# A target band gap among crystals that contain scandium

There are 14 candidates, all crystals that contain scandium. The goal is a band gap of 2.46 eV, with a tolerance of 0.20 eV. Calculations use r2SCAN in VASP, one crystal at a time.

The table lists the mean nearest-neighbour distance for each candidate. The values come from earlier calculations.

```
candidate,structure,mean nearest-neighbour distance (Å)
LaMgScO4,Aem2,2.023
CsNa2ScF6,I4/m,2.200
ScAlP2,P4/mmm,2.592
Y2Sc4AlIn3N10,C2,2.220
BaSc2TiO6,R32,1.983
Sc3Al3Ga2As8,Cmm2,2.501
ScSbO4,I-4,1.882
ScTe,rock salt,2.947
Sc2ZrS2N2,P-6m2,2.360
Ba2ScSnO6,Fm-3m,2.244
Sc2BN3,P6_3mc,1.828
ScAuF4,R-3m,2.163
KScNb2O6,I-42m,2.108
ScCu2,I4/mmm,2.657
```

Among crystals that contain scandium, a larger mean nearest-neighbour distance mostly goes with a smaller band gap. Earlier results show this. The choice of candidate follows it. The first candidate is Y2Sc4AlIn3N10. Its band gap comes out at 1.64 eV. Too low. KScNb2O6, with a smaller mean nearest-neighbour distance of 2.108 Å, comes next. It yields 0.00 eV. Against expectation, KScNb2O6 moved the result away from the target. The mean nearest-neighbour distance does not explain everything. Since we fell short, the next candidate is Sc2BN3, whose mean nearest-neighbour distance is smaller at 1.828 Å. It comes out at 2.39 eV. This crystal meets the target of 2.46 eV. The search stops.